The aim is to find the biaxial strain in the (001) plane at which LaYTa2O8 (C2) has a band gap of 4.195 eV (tolerance 0.006 eV). Calculations were run with PBE in the unnamed code. The available settings are limited to -0.75, 0, +0.75 and +1.5 %.

The first run, at 0 %, gives 4.106 eV. This is too low, and a single run does not show which direction to take, so a second run is made at +1.5 %. It gives 4.192 eV. This is within the tolerance of the target, so the search ends here.